The question here is which of 10 crystals that contain gallium has an elastic constant C33 of 57.1 GPa, within 10.0 GPa. We calculate the elastic constant C33 for one candidate at a time with SevenNet-0 in SevenNet.

Here is the mean nearest-neighbour distance of each candidate, taken from earlier calculations.

| candidate | structure | mean nearest-neighbour distance (Å) |
|---|---|---|
| ScAl4GaN6 | P3m1 | 1.927 |
| Gd2GaAu2Sb | P-6m2 | 2.855 |
| AlGaIn2Sb4 | P3m1 | 2.756 |
| GaIn2As2P | P3m1 | 2.529 |
| Ga2O3 | R-3c | 1.951 |
| Ga2SeO2 | I4/mmm | 2.218 |
| GaCuS2 | P3m1 | 2.265 |
| Al2GaSb2As | P3m1 | 2.572 |
| ScGaCuC2 | P-4m2 | 2.215 |
| Cs2Ga2SO3 | R-3m | 2.317 |

In earlier results for crystals that contain gallium, the crystals with a lower elastic constant C33 were mostly the ones with a larger mean nearest-neighbour distance, so we use the mean nearest-neighbour distance to guide the search.

The first candidate is ScGaCuC2, and its elastic constant C33 comes out as 239.6 GPa. That is too high. The next candidate, AlGaIn2Sb4, has a larger mean nearest-neighbour distance (2.756 Å) and gives 63.5 GPa. This crystal meets the target of 57.1 GPa within the tolerance, and the search ends.